Target pressure of SiO2 (rutile): scan over uniaxial strain along z

The task was to find the uniaxial strain along z at which the pressure of SiO2 (rutile) reached 6.57 GPa, within 0.50 GPa. This was answered with calculations using PBEsol in the unnamed code. The available settings were -3, -2.4, -1.8, -1.2 and −0.6 %, and no runs were made at other values.

Starting at −0.6 %, the calculation returned 2.23 GPa. The next setting followed from physics: stretching a crystal lowers the pressure in it. As the value was too low, we ran −1.2 %, which gave 4.49 GPa. A linear estimate from the last two runs put the target at about −1.75 %, so we ran at −1.8 %, the closest setting available. It gave 6.85 GPa. With this result inside the tolerance, the search was complete after three runs.